A search was made for the biaxial strain in the (0001) plane at which the band gap of Mg2ZnO3 (P-3m1) equals 5.62 eV to within 0.01 eV, using GLLB-SC as implemented in GPAW. Before the calculations, the structures were relaxed with PBEsol. Calculations are available only at -0.75, 0, +0.75 and +1.5 %, so the search is confined to these settings.

The first calculation, at +1.5 %, gives 5.50 eV.

With the first run placed at one end of the range of settings and its result too low, the remaining candidates all lay on one side, and the following run, at 0 %, gave 5.62 eV. This lies within the tolerance, and the search ended there.